For BaNaTiBiO6 (F-43m), the density is to be brought to 6.507 g/cm³, within 0.007 g/cm³, by choosing the strain along [001] under uniaxial stress. Calculations with PET-OMAD-S in UPET at different settings settle the question. Calculations are available only at -2, -1, 0, +1 and +2 %, so the answer has to be chosen from among these settings.

Starting at 0 %, the result is 6.436 g/cm³.

As the value we have is too low, we use the fact that stretching a crystal usually lowers its density to decide where to go next. This points to -2 %, for which the calculation gives 6.510 g/cm³.

Since this lies within the tolerance of the target value, we stop here, having made two runs in total.